Target: a volume per atom of 12.39 Å³, within 0.20 Å³, among 10 crystals that contain oxygen. Each candidate is calculated separately with PBE+U in VASP.

The mean atomic mass of each candidate is already known:

```
candidate            mean atomic mass (u)
Li3NbCo4O8 (C2/m)                      30
YMgCr3O8 (Cm)                          31
NaCoPbO4 (Cmcm)                        50
MnAlHg2O5 (Ima2)                       63
Sr3Cr2O6 (R-3c)                        42
Mg2Zn7NiO10 (Cm)                       36
K5V2TlO7 (Pc)                          41
Ba2CaMoO6 (Fm-3m)                      51
Sr2CrAlO5 (Ima2)                       37
Li3Ni2O2F3 (I4/mmm)                    23
```

Among crystals that contain oxygen, a higher mean atomic mass mostly goes with a larger volume per atom, according to earlier results. The choice of the next candidate follows this trend.

The search begins with NaCoPbO4, for which the calculated volume per atom is 14.01 Å³. This is too high, so a crystal with a lower mean atomic mass is next: Sr3Cr2O6, with a mean atomic mass of 42 u. It gives 13.55 Å³. The result is too high. Sr2CrAlO5, with a lower mean atomic mass of 37 u, follows and gives 13.35 Å³. Above target, so the next choice is YMgCr3O8, with a lower mean atomic mass of 31 u. It yields 11.94 Å³. This is too low, so a crystal with a higher mean atomic mass is next: Mg2Zn7NiO10, with a mean atomic mass of 36 u. It gives 12.33 Å³. This is within the tolerance of the target, so this crystal is the one sought.